Task: find the thickness of a film with (100) faces at which the mean nearest-neighbour distance of Mg3Zn2O5 (C2/m) reached 1.8970 Å, within 0.0080 Å. Calculations were run with SevenNet-0 in SevenNet 0.13.0. We could run the calculations at 4.3, 8.6, 12.9 and 17.3 Å, and at no other settings.

First run at 8.6 Å: 2.0061 Å. Since the value was too high and one run gave no direction, the next run was placed at 17.3 Å. Result: 2.0574 Å.

Stepping the wrong way had made things worse, so 4.3 Å, on the opposite side, was tried next and gave 1.8926 Å. The result lay within the tolerance, so the search stopped there.